Among 10 crystals that contain indium, one with a Debye temperature of 89.90 K, to within 8.00 K, is sought. Each candidate is calculated in turn with PBE in SIESTA.

Earlier calculations provide the volume per atom of all candidates. They are listed here.

```
candidate     structure  volume per atom (Å³)
InTlTe2          I4/mcm                 34.35
AlInSbP            Pmm2                 28.21
GaIn2P3              Cc                 24.89
Cs4InTl3I8        P-3m1                 51.74
LuIn3        Cu3Au type                 24.58
Cs4In3TlI8        P-3m1                 51.47
InP         zinc blende                 26.82
In3CoCu            P3m1                 19.01
Cs2InBiBr6        Fm-3m                 41.26
Li2LaIn         Heusler                 23.01
```

Among crystals that contain indium, a larger volume per atom has mostly gone with a lower Debye temperature in earlier results. The search uses this to pick the next candidate. InP comes first and gives a Debye temperature of 289.98 K. Too high, so the search moves to a larger volume per atom. Cs4InTl3I8, with 51.74 Å³, gives 87.70 K. Cs4InTl3I8 meets the target with 87.70 K, after two runs.